## Mean nearest-neighbour distance of Nb (bcc) and the pressure required for a given value

The task is to find the pressure at which Nb (bcc) has a mean nearest-neighbour distance of 2.75 Å, to within 0.01 Å. The answer is sought through PET-OMAD-S calculations in UPET 0.3.1. Only the settings 0, 4, 8 and 16 GPa may be used for the runs.

The first calculation, at 0 GPa, yields 2.84 Å. The search has so far produced a value that is too high. Because pressure usually brings the atoms closer together, it proceeds to 8 GPa, where the result is 2.79 Å. Drawing a straight line through the two latest results gives roughly 14.4 GPa. The run is made at 16 GPa, the nearest available, and returns 2.75 Å. That result lies within the tolerance, and the search is complete.